The task is to find, among 8 crystals of space group R-3, a crystal whose Debye temperature is 451.07 K within 7.00 K. Calculations with SevenNet-0 in SevenNet treat one candidate after another. The table lists the volume per atom of every candidate, taken from earlier calculations.

```
candidate,volume per atom (Å³)
La2AlRuO6,12.0
VGaO3,10.4
Mg2TiSiO6,9.8
AlIn3O6,12.1
La2YAlO6,13.4
TaPb2BiO6,15.6
NaPF6,13.7
Sr2TaBiO6,15.2
```

Earlier results for crystals of space group R-3 show that those with a larger volume per atom mostly have a lower Debye temperature. This guides the choice among the candidates. Starting with AlIn3O6, we obtain a Debye temperature of 441.59 K. This is too low, so a crystal with a smaller volume per atom is next: La2AlRuO6, with 12.0 Å³. It gives 357.55 K. Against the rule of thumb, La2AlRuO6 lies further from the target. Other factors than the volume per atom play a part, and we go on. To raise the result, we choose VGaO3, whose volume per atom of 10.4 Å³ is smaller. The calculation gives 451.98 K. Its value matches the target of 451.07 K within the tolerance, so this is the crystal the search looked for.